Of 13 crystals that contain copper, one with a longitudinal speed of sound of 5.81 km/s, within 0.06 km/s, is sought. Each candidate is calculated in turn with SevenNet-0+D3(BJ) in SevenNet.

Values of mean nearest-neighbour distance from earlier calculations are as follows.

| candidate | structure | mean nearest-neighbour distance (Å) |
|---|---|---|
| CuBSeS | P-4 | 2.063 |
| AlGaCu2O4 | P-3m1 | 1.888 |
| In2CuAgS4 | Ama2 | 2.348 |
| GaInCu2O4 | P-3m1 | 1.913 |
| AlInCu2O4 | P2/m | 1.898 |
| ScGaCu2O4 | C2/m | 1.894 |
| Y2InCu3O6 | C2/m | 1.935 |
| YIn2Cu3O6 | C2/m | 1.932 |
| TaCuO3 | R-3c | 1.993 |
| ScAlCu2O4 | C2/m | 1.880 |
| GaInCu2O4 | Pmma | 1.907 |
| CuBSeS | I2_12_12_1 | 2.044 |
| La2YCu3O6 | C2/m | 1.955 |

Earlier results for crystals that contain copper show that those with a larger mean nearest-neighbour distance mostly have a lower longitudinal speed of sound. This guides the choice among the candidates.

1. Run 1, ScAlCu2O4: 6.69 km/s.
2. The result exceeds the target. Next: CuBSeS (I2_12_12_1), whose mean nearest-neighbour distance is larger (2.044 Å). Result: 5.41 km/s.
3. The last two results, joined by a straight line, place the target near a mean nearest-neighbour distance of 1.993 Å. TaCuO3, with 1.993 Å, comes nearest and gives 5.85 km/s.

This crystal is the one sought, and the search ends.